Which of the crystals that contain europium meets a set formation energy

This search looked for a formation energy of -1.02 eV/atom, within 0.09 eV/atom, among 11 crystals that contain europium. The formation energy was computed candidate by candidate with PBEsol in VASP.

The mean atomic mass of each candidate was already known and is listed below.

```
candidate  structure  mean atomic mass (u)
EuAuSb      P6_3/mmc                156.90
EuCo2P2       I4/mmm                 66.35
BaEuHf2O6     P4/mmm                 74.23
EuRh2SiAs       Cmcm                 92.16
CaEu          P4/mmm                 96.02
EuPd2Si2      I4/mmm                 84.19
EuCdHgPd       F-43m                142.84
EuPd2Sn2      P4/nmm                120.44
EuIn2Bi2       P-3m1                159.91
Eu2Cl3F        Pn-3m                 71.54
EuCd2As2       P-3m1                105.32
```

For crystals that contain europium, earlier results indicated that the formation energy was mostly higher when the mean atomic mass was higher. Candidates were picked on that basis.

The first candidate was EuPd2Sn2, with a calculated formation energy of -0.77 eV/atom.

The result lay above the target. The next candidate, EuCd2As2, had a lower mean atomic mass (105.32 u) and gave -0.63 eV/atom.

The result for EuCd2As2 moved away from the target, against the rule of thumb, so the mean atomic mass was not all that counted. The search continued. Since the value exceeded the target, EuRh2SiAs was chosen for its lower mean atomic mass of 92.16 u. Its result was -1.01 eV/atom.

The match was found here, after three runs.